## Crystals that contain gallium screened for Debye temperature

Among 11 crystals that contain gallium, I searched for one with a Debye temperature of 431 K, within 8 K. The calculations used PET-MAD-S 1.6 in UPET, one candidate per run.

The mean nearest-neighbour distance of every candidate is already known from earlier calculations. I have listed them below.

\begin{tabular}{lrr}
\hline
candidate & structure & mean nearest-neighbour distance (Å) \\
\hline
AlGa3Sb2P2 & Amm2 & 2.47 \\
Al2GaP3 & Imm2 & 2.37 \\
Al2Ga2P3N & Pm & 2.15 \\
GaInN2 & P-4m2 & 2.02 \\
Ga2InAs3 & I-4m2 & 2.50 \\
Al2GaIn2N5 & R3m & 1.95 \\
Ga3In2AsN4 & P1 & 2.05 \\
AlGa2SbN2 & Cm & 2.07 \\
HfZn3AlGa2 & P1 & 2.75 \\
V2GaInO8 & P-1 & 1.81 \\
ScAl2GaS6 & R3 & 2.40 \\
\hline
\end{tabular}

Among crystals that contain gallium, a larger mean nearest-neighbour distance mostly goes with a lower Debye temperature. That is what earlier results show. It guided my choice here. GaInN2 came first. Its Debye temperature is 479 K. That is too high. So the next candidate has a larger mean nearest-neighbour distance: Al2Ga2P3N, at 2.15 Å. It gives 531 K. The rule of thumb doesn't hold for Al2Ga2P3N. Its result moved away from the target, so mean nearest-neighbour distance is not the whole story. Being above the target, the result points to a crystal with a larger mean nearest-neighbour distance. For AlGa3Sb2P2, with 2.47 Å, the calculation gives 322 K. Joining the last two results with a straight line, the target falls at a mean nearest-neighbour distance of about 2.30 Å. Of the remaining crystals, Al2GaP3 is closest, at 2.37 Å. It gives 489 K. The last two results, on a straight line, reach the target at a mean nearest-neighbour distance near 2.40 Å. Among the candidates left, ScAl2GaS6 is nearest with 2.40 Å. It comes out at 438 K. This is the one. The search among the crystals stops here.